One candidate at a time, MACE-MPA-0 calculations in MACE 0.3.16 give the surface energy of 14 films that contain tin, until one reaches 1.20 J/m² within 0.05 J/m².

Earlier calculations give the mean nearest-neighbour distance of each candidate, listed below.

| candidate | crystal structure | film | mean nearest-neighbour distance (Å) |
|---|---|---|---|
| SnPb4S5(010) | Immm | 5.8 Å | 2.6546 |
| CuAuSn2(11-20) | P-3m1 | 8.6 Å | 2.6869 |
| Ni3Sn4(001) | C2/m | 10.2 Å | 2.5815 |
| SnSiO4(010) | Cmmm | 9.7 Å | 1.8658 |
| FeRu2Sn(110) | Heusler | 4.3 Å | 2.5781 |
| PbSnS2(110) | Pmc2_1 | 14.8 Å | 2.6490 |
| SnC(11-20) | P3m1 | 7.2 Å | 1.9065 |
| SnPb2SeS2(11-20) | P3m1 | 8.5 Å | 2.7327 |
| GeSnO4(010) | P2_1/c | 7.4 Å | 1.8837 |
| Sr2TiSnO6(100) | I4/m | 5.7 Å | 2.0234 |
| SnSb(110) | rock salt | 12.9 Å | 2.9590 |
| Cd2Sn3O8(110) | C2/m | 10.9 Å | 2.0834 |
| Ti2NiSn(100) | Ama2 | 9.1 Å | 2.6052 |
| Ni3Sn3Bi(010) | Cm | 10.2 Å | 2.6155 |

In films that contain tin, the surface energy is mostly lower when the mean nearest-neighbour distance is larger, as earlier results show. The search uses this trend to pick candidates. For SnC(11-20), the first candidate, the result is 0.70 J/m². The result lies below the target. Next is SnSiO4(010), whose mean nearest-neighbour distance of 1.8658 Å is smaller, and the calculation gives 1.19 J/m². This crystal meets the target of 1.20 J/m², found after two runs.